Locating the share of Zn replaced by Hg that gives ZnSe (wurtzite) a chosen lattice parameter c

Target: a lattice parameter c of 6.8749 Å for ZnSe (wurtzite), within 0.0300 Å. The setting varied is share of Zn replaced by Hg, and each run uses PET-OMat-S+D3(BJ) in UPET. No settings other than 0, 25, 50, 75 and 100 % are available for calculation.

At 0 %, the first result is 6.5646 Å.

Because the opening run sat at an extreme of the range and fell short, the search can move in one direction only. 50 % is next and yields 6.8689 Å. That meets the target of 6.8749 Å within the tolerance, and the search stops after two runs.